Tuning the density of Zn4CdSe3S2 (R3m) through the biaxial strain in the (0001) plane

Calculations with r2SCAN in VASP 6.6.1 locate the biaxial strain in the (0001) plane at which the density of Zn4CdSe3S2 (R3m) comes to 5.044 g/cm³, accepting a deviation of 0.020 g/cm³. We compute this quantity only at -2.4, -1.2, 0, +1.2 and +2.4 %.

The search begins at −2.4 %, which yields 5.125 g/cm³. With the current value too high, we turn to −1.2 %, because stretching a crystal usually lowers its density. This run yields 5.042 g/cm³. This result lies within the tolerance, and the search ends. Interpolating between the runs places a value of exactly 5.044 g/cm³ at about −1.23 %.